The question here is which of 11 crystals of space group Imm2 has an effective electron mass of 0.327 mₑ, within 0.010 mₑ. I calculated the effective electron mass for one candidate at a time with PBEsol in ABINIT 10.8.3.

The table below lists the minimum direct gap of each candidate, taken from earlier calculations.

```
candidate   minimum direct gap (eV)
Al2InP2N                       0.85
Ga5SbAs2P2                     0.43
AlGaInAs3                      0.44
AlGaIn3P5                      1.07
Al5SbAs2P2                     0.97
Al2InAsP2                      1.14
ZrSi2GeO8                      2.63
YScGaN3                        1.56
YScInN3                        1.46
B3P2N                          0.91
HfTiPb2O6                      2.75
```

Earlier results for crystals of space group Imm2 show that those with a larger minimum direct gap mostly have a larger effective electron mass, and I used this to guide the choice.

1. I began with Al2InP2N, which gave 0.156 mₑ.
2. As the result was below the target, the next candidate needed a larger minimum direct gap. YScInN3, with 1.46 eV, gave 0.381 mₑ.
3. A straight line through the last two results put the target at a minimum direct gap of about 1.31 eV. Of the remaining candidates, Al2InAsP2 came nearest (1.14 eV) and gave 0.329 mₑ.

With this result inside the tolerance, this crystal is the one sought, found after three runs.